**Screening crystals of space group Cm for a target effective hole mass**

One candidate at a time, PBE calculations in the unnamed plane-wave code give the effective hole mass of 11 crystals of space group Cm, until one reaches 1.605 mₑ within 0.060 mₑ.

Earlier calculations give the minimum direct gap of each candidate, listed below.

```
candidate	minimum direct gap (eV)
Zn3HgTe2SeS	0.337
AlGa3B2P6	1.453
Na4SiGeO6	3.553
AlGa5N6	2.036
Zn3PbTe2SeS	1.189
NaLaZr2O6	3.783
MgSnBi2O6	3.131
YGaIn2N4	0.565
YAlGa4N6	2.110
Zn4Cd4Te7S	0.473
Si7Ge8Sn	0.394
```

In crystals of space group Cm, the effective hole mass is mostly larger when the minimum direct gap is larger, as earlier results show. The search uses this trend to pick candidates.

The first run, for Na4SiGeO6, yields an effective hole mass of 3.965 mₑ.

To lower the result, the search moves to a smaller minimum direct gap, choosing YGaIn2N4 (0.565 eV). Its result is 1.212 mₑ.

The linear estimate from the last two results is a minimum direct gap of about 0.992 eV. The closest remaining candidate is Zn3PbTe2SeS, with 1.189 eV. It gives 0.777 mₑ.

Against expectation, Zn3PbTe2SeS moves the result away from the target. Since minimum direct gap does not account for everything, the search proceeds. With the value too low, YAlGa4N6 follows, with a larger minimum direct gap of 2.110 eV. It yields 1.512 mₑ.

Too low. The next candidate, MgSnBi2O6, has a larger minimum direct gap of 3.131 eV and gives 1.596 mₑ.

That is within the tolerance, which ends the search with this crystal.